## Locating the share of Ni replaced by Pt at which NiSi (Pnma) reaches a target Debye temperature

Calculations with PBEsol in the unnamed plane-wave code determine at which share of Ni replaced by Pt the Debye temperature of NiSi (Pnma) comes to 342 K within 10 K. The available settings are limited to 0, 25, 50, 75 and 100 %.

At 75 %, the first calculation yields 373 K. This is too high, and a single run does not show which way to go, so we add a run at 50 %. It gives 406 K. The last two runs define a straight line that meets the target at about 98 %. We therefore calculate at 100 %, the nearest option, which gives 335 K. This satisfies the tolerance, and the search concludes.